Using the unnamed code with r2SCAN, the effective electron mass was computed candidate by candidate to find which of 9 crystals that contain gallium comes to 0.151 mₑ within 0.009 mₑ. Listed below is the band gap for each candidate, as known from earlier calculations.

| candidate | structure | band gap (eV) |
|---|---|---|
| ZnGa2SnN4 | I-42m | 1.1 |
| Al4GaAsP4 | R3m | 1.7 |
| GaAgSiSe4 | I-4 | 2.1 |
| Y2Ga9InN12 | P1 | 1.8 |
| YAlGaN3 | Cm | 2.7 |
| ScGa4In3O12 | C2/m | 2.6 |
| ScGa2InO6 | Imm2 | 3.0 |
| Sc2AlGa4InO12 | P1 | 3.4 |
| Al3Ga2InSb6 | P3m1 | 0.3 |

Among crystals that contain gallium, a larger band gap has mostly gone with a larger effective electron mass in earlier results, and the choice of candidates follows this trend.

Calculation starts with Al3Ga2InSb6, which gives 0.058 mₑ.

Since the value falls short, a candidate with a larger band gap comes next. That is ZnGa2SnN4 (1.1 eV), which gives 0.116 mₑ.

The linear estimate based on the last two results is a band gap of about 1.6 eV. Of the candidates not yet calculated, Al4GaAsP4 (1.7 eV) lies nearest and yields 0.331 mₑ.

Based on the results so far and the rule guiding the search, the sought crystal should have a band gap between 1.1 eV and 1.7 eV. None of the untried candidates falls in this interval, so the search ended without a match after three runs. The closest result was that of ZnGa2SnN4, at 0.116 mₑ.